This section seeks the share of Te replaced by S that brings the mean nearest-neighbour distance of WMoTe4 (single layer) to 2.7248 Å, within 0.0200 Å. The calculations are done with PBE in VASP. Within this work, runs are possible at 0, 25, 50, 75 and 100 % and at no other settings.

Starting at 25 %, the calculation gives 2.5743 Å. This is too low, and a single run does not show which way to go, so a second run is made at 50 %. It gives 2.5146 Å. With the last step in the wrong direction, 0 % on the other side comes next, giving 2.7371 Å. With this value inside the tolerance, the search is complete after three runs. Between the runs, interpolation places exactly 2.7248 Å at about 1.9 %.